Here the task is to find, among 13 crystals of space group R-3, a crystal whose formation energy is -2.3798 eV/atom, with a tolerance of 0.1000 eV/atom. Each candidate is calculated separately with LDA, running CP2K 2026.2. I start from the mean nearest-neighbour distance of the candidates, which is known from earlier calculations:

| candidate | mean nearest-neighbour distance (Å) |
|---|---|
| La2ZrZnO6 | 2.12 |
| MgGeS3 | 2.39 |
| MgGeSe3 | 2.55 |
| Cr2Te3 | 2.68 |
| BiI3 | 3.06 |
| La2SnPbO6 | 2.15 |
| CaMgC2O6 | 1.47 |
| ZnGeO3 | 1.88 |
| MgGeO3 | 1.88 |
| Sc2SnPbO6 | 2.07 |
| Na2MgC2O6 | 1.54 |
| CoPSe3 | 2.32 |
| LaI3 | 3.13 |

I rely on a pattern seen earlier for crystals of space group R-3: those with a larger mean nearest-neighbour distance mostly show a higher formation energy. For MgGeSe3, the first candidate, I find -0.4741 eV/atom. Too high, then. I move to Na2MgC2O6, whose mean nearest-neighbour distance is smaller at 1.54 Å, and get -2.0915 eV/atom. That is too high, so I turn to a crystal with a smaller mean nearest-neighbour distance: CaMgC2O6, at 1.47 Å. It gives -2.3953 eV/atom. This is close enough to the target of -2.3798 eV/atom, so I stop here with this crystal after three runs.